This entry determines the strain along [001] under uniaxial stress at which the transverse strain of Cd2SeS (P4/mmm) reaches 0.389 %, within 0.050 %, using PBEsol calculations in VASP 6.6.1. Runs exist for -1.6, -0.8, +0.8 and +1.6 % only.

At −0.8 %, the starting point, the result is 0.237 %.

It is known that a crystal that is stretched in one direction usually shrinks across it. With the current value too low, the next run uses −1.6 % and yields 0.508 %.

The target of 0.389 % lies between the results for the neighbouring settings −1.6 % and −0.8 %, but neither result is within the tolerance. The closest is −1.6 %, with 0.508 %. A straight line between the two results reaches the target at about −1.25 %.